The question is this. At what pressure does the volume per atom of In2SbAs (P-6m2) reach 25.558 Å³, within 0.080 Å³? We answer it with PET-MAD-S 1.6 calculations in UPET. Runs are only possible at 0, 1, 2, 3 and 4 GPa.

To begin, we take 0 GPa. This yields 25.758 Å³. The current value is too high. It is known that pressure lowers the volume per atom. This points towards 1 GPa, which gives 25.334 Å³. Here no setting is good enough. The target, 25.558 Å³, lies between the results for 0 GPa and 1 GPa, which are neighbours. Both are outside the tolerance. Of the two, 0 GPa comes closest with 25.758 Å³. Interpolating linearly, the target would be reached at about 0.5 GPa.